Using UPET 0.3.1 with PET-OMAD-S, the workflow calculates the formation energy of 10 crystals that contain nitrogen one by one until it finds a value of -1.1879 eV/atom, within 0.0400 eV/atom. Earlier calculations already provide the volume per atom for every candidate, and these values are collected in the following table.

```
candidate            volume per atom (Å³)
Sc3AlN4 (Pm-3m)                     10.55
GaN (wurtzite)                      11.38
GaAlN2 (I-42d)                      10.93
Ga2InN3 (P3m1)                      12.73
Li3Cu3AsN (Pmmm)                    19.56
Zr2Hf3TiC3N3 (P31m)                 11.65
Mg14SiGeN12 (I222)                  11.57
Zr2Nb2RuN5 (R3m)                    10.74
Ta5WN6 (Cm)                         11.13
Sc3AlInN5 (R3m)                     10.86
```

Since, among crystals that contain nitrogen, the formation energy has mostly been higher where the volume per atom is larger, the workflow takes this into account when choosing the next candidate. Beginning with Ga2InN3, the workflow obtains a formation energy of -0.3432 eV/atom. With the last result too high, Sc3AlN4 is chosen next for its smaller volume per atom of 10.55 Å³. Its calculation gives -1.8031 eV/atom. From the last two points, a linear estimate suggests a volume per atom of roughly 11.47 Å³. The candidate nearest to this is GaN, with 11.38 Å³, and its result is -0.6112 eV/atom. A straight line through the last two results puts the target at a volume per atom of about 10.98 Å³. Of the remaining candidates, GaAlN2 comes closest with 10.93 Å³, and it gives -1.0429 eV/atom. Since the result lies above the target, a crystal with a smaller volume per atom is taken next: Zr2Nb2RuN5, at 10.74 Å³, which gives -1.1847 eV/atom. The result matches the target of -1.1879 eV/atom within the tolerance, so the search stops with this crystal.